### A search of crystals that contain boron for a given band gap

Out of 14 crystals that contain boron, I looked for one with a band gap of 1.2 eV, within 0.2 eV. Each candidate was calculated in turn using HSEsol in VASP. The crystal structures had already been relaxed with r2SCAN before these calculations were done. The mean atomic mass was already available for all the candidates and is listed below.

<table>
<tr><th>candidate</th><th>mean atomic mass (u)</th></tr>
<tr><td>ScAl3B4N8 (Pm)</td><td>18</td></tr>
<tr><td>YAlBN3 (P3m1)</td><td>28</td></tr>
<tr><td>AlBSb2 (P-4m2)</td><td>70</td></tr>
<tr><td>GaIn2B3Sb6 (P3m1)</td><td>89</td></tr>
<tr><td>NaB (P6_3/mmc)</td><td>17</td></tr>
<tr><td>B3SbAs2 (P3m1)</td><td>51</td></tr>
<tr><td>In2BSb2As (I-4m2)</td><td>93</td></tr>
<tr><td>AlBN2 (P3m1)</td><td>16</td></tr>
<tr><td>MoB3 (R-3m)</td><td>32</td></tr>
<tr><td>BN (rock salt)</td><td>12</td></tr>
<tr><td>In5BN6 (P3m1)</td><td>56</td></tr>
<tr><td>BaPt2B2 (I4/mmm)</td><td>110</td></tr>
<tr><td>BaIr2B2 (I4/mmm)</td><td>109</td></tr>
<tr><td>LiGeBO4 (I-4)</td><td>22</td></tr>
</table>

Among crystals that contain boron, previous results show that the band gap is mostly smaller where the mean atomic mass is higher, so the choice was guided by the mean atomic mass.

1. I began with YAlBN3, which gives 2.7 eV.
2. The value is above the target, so the next candidate has a higher mean atomic mass. This is B3SbAs2 (51 u), which gives 1.3 eV.

As this falls within the tolerance, this crystal is the one sought, and no further crystals were examined.